**Share of Ru replaced by Au as a control on the lattice parameter a of Ru (hcp)**

Calculations with PBEsol in the unnamed code are used to determine the share of Ru replaced by Au at which Ru (hcp) has a lattice parameter a of 2.7022 Å, to within 0.0005 Å. Calculations are available only at the following settings: 0, 2.78, 4.17 and 6.25 %.

We begin at 4.17 %, where the calculation yields 2.6986 Å. Being below the target, this result calls for a second run to fix the direction. At 6.25 %, the value is 2.7019 Å. With the result now inside the tolerance, the search ends. It required two runs in all.